The task is to find which of 11 crystals of space group P-6m2 that contain selenium has a formation energy of -1.28 eV/atom, within 0.05 eV/atom. We calculate the formation energy one candidate at a time with PBE in GPAW.

Earlier calculations give the volume per atom of each candidate, as listed below.

\begin{tabular}{lr}
\hline
candidate & volume per atom (Å³) \\
\hline
TaPbSe2 & 24.897 \\
Ba2Ti2Te3Se3 & 29.685 \\
Rb2HfCdSe4 & 36.003 \\
Sc2BeP2Se & 22.457 \\
ZrTaSe2 & 21.767 \\
Ba2Hf2Te3Se3 & 32.235 \\
La2Se2S & 35.133 \\
Ti2P4Se & 22.956 \\
Ba3Te2Se & 41.935 \\
BaSrZr2Se6 & 28.380 \\
Ba2Zr2Te3Se3 & 32.277 \\
\hline
\end{tabular}

Among crystals of space group P-6m2 that contain selenium, those with a larger volume per atom mostly have a lower formation energy, according to earlier results. We use this to choose the next candidate.

1. First, Ti2P4Se yields -0.11 eV/atom.
2. To bring the value down, we pick a crystal with a larger volume per atom, La2Se2S at 35.133 Å³. It gives -1.81 eV/atom.
3. The linear estimate from the last two results points to a volume per atom near 31.337 Å³. We take Ba2Hf2Te3Se3 (32.235 Å³), the nearest of those left, and get -1.35 eV/atom.
4. The result falls short of the target. We move to a smaller volume per atom and take Ba2Ti2Te3Se3 (29.685 Å³), which yields -1.26 eV/atom.

This crystal satisfies the target of -1.28 eV/atom within the tolerance, and the search closes after four runs.